For CaCuP (P6_3/mmc), we look for the biaxial strain in the (0001) plane that brings the density to 4.116 g/cm³, within 0.008 g/cm³. Each run uses r2SCAN in GPAW. Here the calculations cover -1.5, -0.75, 0, +0.75 and +1.5 % and no other settings.

Running first at +0.75 %, we get 3.998 g/cm³. Right now we are too low. Here the physics helps: stretching a crystal usually lowers its density. That points us to 0 %, which gives 4.037 g/cm³. The linear estimate from the last two runs puts the target at about −1.52 %. So we go to −1.5 %, the nearest setting we have, which gives 4.115 g/cm³. Close enough: the result sits within the tolerance, so the search ends here.